The target is a band gap of 1.209 eV, within 0.090 eV. The candidates are 12 crystals that contain tellurium. Each run uses PBE0@PBE in GPAW 26.7.0 on one candidate. The structures used here come from an earlier relaxation with PBEsol. The following table gives the mean atomic mass of each candidate, known beforehand.

```
candidate   structure  mean atomic mass (u)
Bi2TeCl2O       P-4m2                 105.4
CdPbTe2O6          Pm                  67.1
GeSnTeS          P4mm                  87.8
YTlTeS           C2/m                 113.2
MgZnCd2Te4        I-4                 103.1
Pb6Te4SeS        Cmmm                 155.4
Zn8TeSeS6          Cm                  57.6
Mg6TeSe2S3         Cm                  44.0
BaTeO4          F-43m                  54.8
RbYTe2           R-3m                 107.4
ZrTeO4           Cmmm                  47.1
ZnCd2Te2Se       P3m1                 104.1
```

For crystals that contain tellurium, earlier results link mean atomic mass and band gap. A higher value of one mostly comes with a lower value of the other. The choice of candidates follows this. The first candidate is Bi2TeCl2O. Its band gap comes out as 1.851 eV. This result is too high. A crystal with a higher mean atomic mass is therefore next. This is YTlTeS, with a mean atomic mass of 113.2 u. It gives 2.754 eV. The result for YTlTeS departs from the expected trend. The mean atomic mass does not account for everything. Further candidates follow. With the result above the target, we turned to Pb6Te4SeS, whose mean atomic mass of 155.4 u is higher, and found 1.213 eV. The result matches the target of 1.209 eV within the tolerance. The search ends with this crystal.